We look for the pressure that gives BaSrZr2O6 (Fm-3m) a mean nearest-neighbour distance of 2.1919 Å, to within 0.0030 Å, using PBEsol in VASP. We can run the calculations only at 0, 4, 8 and 16 GPa.

Starting point 0 GPa. Result: 2.2516 Å. The current value is too high. Because pressure usually brings the atoms closer together, the search continues with 4 GPa and gets 2.2343 Å. From the last two runs a straight line gives roughly 13.8 GPa. We take 16 GPa as the nearest setting. Result: 2.1912 Å. That is within the tolerance. The search takes three runs in total.